Tuning the band gap of Al3B5N8 (Cm) through the share of Al replaced by Sc

The aim of this part of the work was to locate the share of Al replaced by Sc for which the band gap of Al3B5N8 (Cm) equals 3.09 eV within a tolerance of 0.10 eV. The calculations were carried out with mBJ in VASP 6.6.1. The geometries underlying these results were relaxed with r2SCAN in a preceding step. Since runs are possible only at 0, 33.3, 66.7 and 100 %, the answer is restricted to these values.

Starting at 33.3 %, we obtain 3.60 eV. With the value above the target and only one run available, we probed the dependence with a calculation at 66.7 %, which gives 3.06 eV. The result is thus within the tolerance, and the search concluded after two runs in total.